Which of 9 crystals of space group P31m has a transverse speed of sound of 1.610 km/s, within 0.090 km/s? The transverse speed of sound is calculated with PET-OMAD-S in UPET 0.3.1, one candidate at a time.

The following values of mean nearest-neighbour distance for the candidates come from earlier calculations.

```json
[
  {"candidate": "TaVCN", "mean nearest-neighbour distance (Å)": 2.1261},
  {"candidate": "YSc3Al3In2N9", "mean nearest-neighbour distance (Å)": 2.1480},
  {"candidate": "Cd6Se5S", "mean nearest-neighbour distance (Å)": 2.5883},
  {"candidate": "Al6PN5", "mean nearest-neighbour distance (Å)": 1.9314},
  {"candidate": "Ga6PN5", "mean nearest-neighbour distance (Å)": 1.9827},
  {"candidate": "Ti3Ta3Si2B", "mean nearest-neighbour distance (Å)": 2.4990},
  {"candidate": "AlGa2In3As6", "mean nearest-neighbour distance (Å)": 2.5046},
  {"candidate": "HfTaN", "mean nearest-neighbour distance (Å)": 2.1762},
  {"candidate": "In6PN5", "mean nearest-neighbour distance (Å)": 2.1880}
]
```

For crystals of space group P31m, earlier results show that the transverse speed of sound is mostly lower when the mean nearest-neighbour distance is larger, so the next candidate is chosen with that in mind. The first calculation, for Ga6PN5, gives 3.962 km/s. Too high, so the search moves to a larger mean nearest-neighbour distance. AlGa2In3As6, at 2.5046 Å, gives 2.372 km/s. Since the value is too high, Cd6Se5S follows, with its larger mean nearest-neighbour distance of 2.5883 Å. The result is 1.620 km/s. Its result matches the target of 1.610 km/s within the tolerance, and the search stops after three runs.